**Finding a given maximum gap near the Fermi level among aluminium-doped crystals**

The question is which of 8 aluminium-doped crystals has a maximum gap near the Fermi level of 2.76 eV, within 0.08 eV. The maximum gap near the Fermi level is calculated with PBEsol in VASP, one candidate at a time. The following table gives, for each candidate, the distance to the site's neighbours obtained in earlier calculations.

```
candidate   crystal structure                             defect  mean distance to neighbours (Å)
TiGeO3                      –  Al-doped, sheet, cell of 30 atoms                            1.815
Si2GeN4                P2_1/m         Al-doped, cell of 28 atoms                            1.839
HfSi2SnO8               I-4m2         Al-doped, cell of 36 atoms                            1.745
Si4SnC5                   R3m         Al-doped, cell of 40 atoms                            1.987
Si4GeC5                  P3m1         Al-doped, cell of 40 atoms                            1.972
MgZn5Se3S3               P3m1         Al-doped, cell of 36 atoms                            2.386
ZnO                 rock salt         Al-doped, cell of 32 atoms                            1.964
ZnCd7Se8                 P3m1         Al-doped, cell of 48 atoms                            2.430
```

The choice is guided by earlier results for aluminium-doped crystals, in which the maximum gap near the Fermi level mostly falls as the distance to the site's neighbours rises. The calculation for Al-doped Si4GeC5, the first candidate, yields a maximum gap near the Fermi level of 1.13 eV. As the result is too low, the search moves to a smaller distance to the site's neighbours and takes Al-doped HfSi2SnO8 (1.745 Å), which comes out at 2.82 eV. This meets the target of 2.76 eV within the tolerance, so this crystal is the match, after two runs.